We want the band gap of In2S3 (R-3c) to come to 1.03 eV, within 0.01 eV, by changing the strain along [0001] under uniaxial stress. Calculations with r2SCAN in VASP show when it does. The choice is limited to -0.75, 0, +0.75 and +1.5 %, the only settings at which runs can be made.

A first run at +0.75 % gives 0.97 eV. We are too low, and a single run says nothing about the direction. So we also run at -0.75 %, which gives 1.03 eV. That is close enough to 1.03 eV, so we stop.